Matching a required electron affinity within a set of films with (010) faces

The task was to find which of 12 films with (010) faces has an electron affinity of 4.00 eV, within 0.10 eV. The electron affinity was calculated for one candidate at a time with r2SCAN in VASP. All calculations used structures previously relaxed at the PBEsol level. The band gap of each candidate was already known from earlier calculations and is listed below.

| candidate | crystal structure | film | band gap (eV) |
|---|---|---|---|
| SnSiO4(010) | Pc | 16.0 Å | 3.29 |
| Sn2Sb2Te4Se(010) | Cm | 12.2 Å | 0.39 |
| AlBAsN(010) | Cm | 5.3 Å | 1.70 |
| NaHO(010) | P2_1/m | 6.7 Å | 3.23 |
| InAlN2(010) | Pna2_1 | 10.0 Å | 1.68 |
| Mg3Se2S(010) | Cmc2_1 | 10.8 Å | 3.39 |
| Li2AlGaO4(010) | C2/m | 7.1 Å | 3.20 |
| Cd5Te4Se(010) | R3m | 6.8 Å | 1.90 |
| Sn2TeS(010) | Cm | 8.5 Å | 0.85 |
| MgSiN2(010) | Pna2_1 | 12.9 Å | 3.53 |
| PbF2(010) | Pnma | 3.9 Å | 5.16 |
| La3YO6(010) | Cm | 3.9 Å | 3.32 |

Earlier results for films with (010) faces showed that those with a larger band gap mostly had a smaller electron affinity. This trend was used to choose the next candidate. The initial candidate, MgSiN2(010), yielded an electron affinity of 2.18 eV. To bring the value up, a smaller band gap was needed. InAlN2(010), at 1.68 eV, was calculated and returned 4.05 eV. The requirement was met, and no further crystals were examined.